This entry searches for the pressure at which CaMgMn2Bi4 (Pmm2) has a volume per atom of 24.1 Å³, within 0.2 Å³. All runs use PET-OMat-S in UPET. Runs are available only at 0, 2, 4 and 6 GPa.

The search starts at 6 GPa. The result is 23.1 Å³.
Current value: too low. It is known that pressure lowers the volume per atom. That points to 4 GPa, which gives 24.1 Å³.
This meets the target of 24.1 Å³. No further runs.